### Finding a crystal with a chosen effective electron mass among crystals that contain caesium

Among 12 crystals that contain caesium, one with an effective electron mass of 0.49 mₑ is wanted, to within 0.02 mₑ. The effective electron mass is obtained for each candidate in turn with r2SCAN, using the unnamed code.

Values of the band gap for all candidates, obtained in earlier calculations, are collected in the table below.

| candidate | band gap (eV) |
|---|---|
| CsKGe2I6 (R3m) | 1.193 |
| Cs2RbSn3I9 (P-3m1) | 0.448 |
| Cs3KI2Cl2 (I4/mmm) | 4.653 |
| CsLaZrHfO6 (Amm2) | 3.584 |
| Cs2SiF6 (Fm-3m) | 8.094 |
| CsRbPb2Cl6 (Pmn2_1) | 3.675 |
| Cs3K2AgSb2 (R-3m) | 1.519 |
| CsTlSnCl6 (F-43m) | 3.078 |
| CsK3Tl4O4 (P1) | 1.596 |
| CsK3Na4Se4 (P-43m) | 2.262 |
| Cs3Na2Br5 (I4/mmm) | 4.296 |
| Cs2Pb2Br3Cl3 (P-4m2) | 2.222 |

Earlier results for crystals that contain caesium show that those with a larger band gap mostly have a larger effective electron mass. This trend, which holds for crystals that contain caesium, guides the choice of candidates.

For CsK3Na4Se4, the first candidate, the effective electron mass comes out at 0.31 mₑ. This is too low, so the next candidate has a larger band gap: Cs3Na2Br5, with 4.296 eV. It gives 0.40 mₑ. Since the result falls short of the target, Cs3KI2Cl2 is chosen next for its larger band gap of 4.653 eV. Its value is 0.41 mₑ. Too low, so the search moves to a larger band gap. Cs2SiF6, at 8.094 eV, yields 0.52 mₑ. The search was closed after four runs without a match. On the results so far and the rule guiding the search, the crystal sought should have a band gap between 4.653 eV and 8.094 eV, yet none of the untried candidates falls within that interval. The closest value found was that of Cs2SiF6, at 0.52 mₑ.